The question is which of 13 sheets that contain tellurium has an electron affinity of 4.086 eV, within 0.040 eV. The electron affinity is calculated for one candidate at a time, with HSE06@PBE in GPAW. The crystal structures had been relaxed beforehand with a different method, r2SCAN+rVV10. The table below gives the band gap for each candidate. These values come from earlier calculations.

\begin{tabular}{lrr}
\hline
candidate & form & band gap (eV) \\
\hline
GeBiSbTe4 & single layer & 1.211 \\
SnBiSbTe4 & 2 layers & 0.721 \\
GeSnBi4Te8 & single layer & 1.012 \\
W2Te3S & single layer & 1.498 \\
BiSb5Te6Se3 & 2 layers & 0.751 \\
PbPTe3 & 2 layers & 1.456 \\
MoTe2 & 4 layers & 1.233 \\
WMoTe3Se & 2 layers & 1.427 \\
MoTe4Br & single layer & 1.557 \\
Sn2TeSe & 2 layers & 1.232 \\
Ge2TeSe & 2 layers & 1.192 \\
WTe2 & 3 layers & 1.319 \\
GeSnSb4Te8 & 2 layers & 0.681 \\
\hline
\end{tabular}

Among sheets that contain tellurium, a larger band gap mostly goes with a smaller electron affinity. Earlier results show this. We use it to choose the next candidate.

PbPTe3 is the first candidate. It gives an electron affinity of 3.868 eV. Since the result is too low, the next candidate has a smaller band gap. It is MoTe2, whose band gap is 1.233 eV. The calculation gives 3.628 eV. Against the rule of thumb, MoTe2 moved the value away from the target. The band gap is therefore not the only thing that matters. The search proceeds. Since the result is too low, the next candidate has a smaller band gap. It is BiSb5Te6Se3, whose band gap is 0.751 eV. The calculation gives 4.277 eV. The value is too high. We therefore choose a crystal with a larger band gap. That crystal is GeSnBi4Te8, with 1.012 eV. It gives 4.065 eV. With 4.065 eV, GeSnBi4Te8 lies within the tolerance. The search ends after four runs.